This search goes through 8 crystals of space group Pm, calculating one density at a time with PBE in VASP 6.6.1, until one comes within 0.04 g/cm³ of 5.36 g/cm³.

Here are the candidates with their mean atomic mass, which is known in advance.

```
candidate      mean atomic mass (u)
Zr3Si4SnS2O14                  33.0
Si4Ge6SnPb                     72.8
Zn3CdTe3S                      90.4
Y4AlGaSb6                      98.6
GaIn5Sb2As4                    98.9
Ga4In6SbAs3P6                  75.0
ZrMoS5                         49.6
AlB5Sb3N3                      40.7
```

We can narrow the search with a trend seen in earlier results for crystals of space group Pm: those with a higher mean atomic mass mostly also have a higher density.

1. The first candidate is Ga4In6SbAs3P6, with a density of 4.78 g/cm³.
2. The value falls short of the target, so we go to a higher mean atomic mass. For Y4AlGaSb6 (mean atomic mass 98.6 u), the result is 5.39 g/cm³.

The search ends here, as this crystal matches what we were looking for.